Finding a target band gap among crystals that contain zirconium

Among 10 crystals that contain zirconium, one with a band gap of 1.17 eV ± 0.10 eV is to be found. PBE calculations in GPAW with local orbitals are made for one candidate at a time. The calculations were done on structures that had previously been relaxed with PBEsol.

The mean atomic mass is already known for each candidate and is listed below.

\begin{tabular}{lrr}
\hline
candidate & structure & mean atomic mass (u) \\
\hline
Zr4CuAuSe8 & F-43m & 89.8 \\
SrZrHfPbO6 & I-4 & 66.1 \\
ZrCoP & half-Heusler & 60.4 \\
ZrHfTiSnO8 & P2 & 47.0 \\
MgZr2O5 & Cmcm & 35.8 \\
Zr2GaBi & Amm2 & 115.3 \\
ZrCoBi & half-Heusler & 119.7 \\
ZrCoSb & half-Heusler & 90.6 \\
ZrCoAs & half-Heusler & 75.0 \\
ZrPtGe2 & Pmn2\_1 & 107.9 \\
\hline
\end{tabular}

Among crystals that contain zirconium, a higher mean atomic mass has mostly been found together with a smaller band gap in earlier results. The choice of the next candidate was guided by this.

First, ZrHfTiSnO8 is tried, giving 3.12 eV. Since the value is too high, a higher mean atomic mass is looked for. Zr4CuAuSe8 (89.8 u) is chosen and gives 0.00 eV. The linear estimate from the last two results is a mean atomic mass of about 73.8 u. The remaining candidate nearest to that is ZrCoAs, at 75.0 u, and it gave 1.24 eV. The search is complete at this point. The crystal sought is this one, found after three runs.